The biaxial strain in its plane at which WMoO6 (single layer) has an effective electron mass of 0.534 mₑ (tolerance 0.009 mₑ) is determined from a series of PBEsol calculations with Quantum ESPRESSO 7.5. Calculations are available only at -0.8, 0, +0.8 and +1.6 %.

Run 1: 0 %, result 0.474 mₑ. The value falls short of the target. One run does not show which way to go, so the next is at +0.8 %, giving 0.534 mₑ. The deviation from the target 0.534 mₑ is within the tolerance, so the search stops here.